Which of 14 films that contain phosphorus reaches an ionisation energy of 5.58 eV, within 0.04 eV? Each candidate is calculated in turn with HSE06 in VASP 6.6.1. Structural relaxation had been carried out separately, with LDA. Earlier calculations supply the band gap of the candidates, which the table below collects.

```
candidate,crystal structure,film,band gap (eV)
AlInAsP(11-20),R3m,10.1 Å,1.4
GaInAsP(11-20),R3m,6.1 Å,0.9
Zn2Ge2As3P(110),–,"8 Å, P at the surface",1.0
In3As2P(010),Imm2,12.7 Å,1.6
AlP(110),zinc blende,9.6 Å,1.7
Al3GaAsP3(11-20),R3m,3.9 Å,2.8
Al2PN(11-20),P3m1,3.4 Å,3.6
Os2P2NCl(010),Pc,5.6 Å,0.8
Ga4SbAsP2(11-20),–,"8 Å, As at the surface",1.6
AlIn2As2P(010),Cm,4.1 Å,2.4
AlB3As2P2(11-20),R3m,8.5 Å,1.1
In3AsP2(11-20),P3m1,8.3 Å,1.9
AlGaPN(11-20),P3m1,8.6 Å,2.1
In3SbAsP(100),Imm2,6.5 Å,0.6
```

For films that contain phosphorus, earlier results show that a larger band gap mostly goes with a higher ionisation energy, and this guides the choice.

1. The first candidate is Os2P2NCl(010), with an ionisation energy of 5.43 eV.
2. Since the result is too low, AlB3As2P2(11-20) is taken next, with its larger band gap of 1.1 eV. It gives 5.55 eV.

The crystal sought is thus found, its value meeting the target of 5.58 eV within the tolerance.